## Finding the biaxial strain in the (11-20) plane that gives Zr3O (R-3c) a set density

We calculate the density of Zr3O (R-3c) with vdW-DF2 in VASP 6.6.1 at several values of the biaxial strain in the (11-20) plane until it equals 6.245 g/cm³ within 0.008 g/cm³. The available settings are 0, +1, +2 and +3 %, and no others.

A first run at +2 % yields 6.190 g/cm³. Stretching a crystal usually lowers its density. With the value too low, the search moves to +1 %, which gives 6.243 g/cm³. This is within the tolerance of the target, so the search ends.